## A crystal with a set substitution energy among gallium-doped crystals that contain silicon

The task is to find a crystal with a substitution energy of 1.180 eV, within 0.080 eV, among 13 gallium-doped crystals that contain silicon. Calculations run one by one with PBE in VASP. For each candidate, the change in volume per atom is already known from earlier calculations. The values are:

| candidate | crystal structure | defect | change in volume (%) |
|---|---|---|---|
| VSiC2 | P3m1 | Ga-doped, cell of 36 atoms | 1.1 |
| ZrSiC2 | P3m1 | Ga-doped, cell of 36 atoms | 1.1 |
| Si3GeSn2N8 | Imm2 | Ga-doped, cell of 28 atoms | 2.2 |
| CoIr2Si6 | P-3m1 | Ga-doped, cell of 36 atoms | 0.1 |
| W3Si5Ge | Imm2 | Ga-doped, cell of 27 atoms | 0.7 |
| Ta2Si | I4/mcm | Ga-doped, cell of 24 atoms | 0.6 |
| ZnSiN2 | R3m | Ga-doped, cell of 28 atoms | 0.5 |
| WMo3Si4Ge4 | P4mm | Ga-doped, cell of 24 atoms | 0.7 |
| SiGe2Sn | R3m | Ga-doped, cell of 28 atoms | 0.0 |
| Mg2SiSnN4 | I-4 | Ga-doped, cell of 32 atoms | −1.5 |
| SiGe2Sn3N8 | Imm2 | Ga-doped, cell of 28 atoms | 0.4 |
| Cr3Si | Pm-3n | Ga-doped, cell of 32 atoms | 0.7 |
| Cu2HgSiSe4 | I-4 | Ga-doped, cell of 32 atoms | 0.6 |

Known trend for gallium-doped crystals that contain silicon: change in volume per atom and substitution energy mostly rise together. The choice of candidates follows this. The search starts with Ga-doped ZnSiN2, which gives 0.232 eV. The result is below the target. Ga-doped Si3GeSn2N8 has a larger change in volume per atom (2.2 %) and is tried next. It gives 1.679 eV. The value is too high, so the search moves to a smaller change in volume per atom. Ga-doped VSiC2 has 1.1 %, and its result is 1.134 eV. This is the crystal the search was for. The search ends.